### Search over strain along [010] under uniaxial stress for a given mean nearest-neighbour distance of Nb8C3N5 (Amm2)

For Nb8C3N5 (Amm2), the mean nearest-neighbour distance depends on the strain along [010] under uniaxial stress. Runs with PBEsol in VASP find the strain along [010] under uniaxial stress that gives 2.2300 Å, within 0.0008 Å. Only the settings 0, +0.75, +1.5 and +2.25 % can be computed.

Run 1 is at 0 %. It gives 2.2191 Å.
The value is too low. We know that stretching a crystal usually moves its atoms apart. So we move to +0.75 %. The result is 2.2243 Å.
The last two runs define a straight line. It meets the target near +1.57 %. The closest setting is +1.5 %, which gives 2.2295 Å.
This lies within the tolerance. The search is complete after three runs.